Calculations with PBEsol in VASP 6.6.1 were used to find the pressure that brings the Fermi velocity of AlAu2 (I4/mmm) to 11.616 ×10⁵ m/s within 0.006 ×10⁵ m/s. Calculations are available only at 0, 4, 8, 12 and 16 GPa.

The first run, at 0 GPa, gives 11.547 ×10⁵ m/s.

An end setting was used first and its value is too low. Only one side is left to search, and 8 GPa comes next, with 11.614 ×10⁵ m/s. This meets the target within the tolerance, so the search terminates.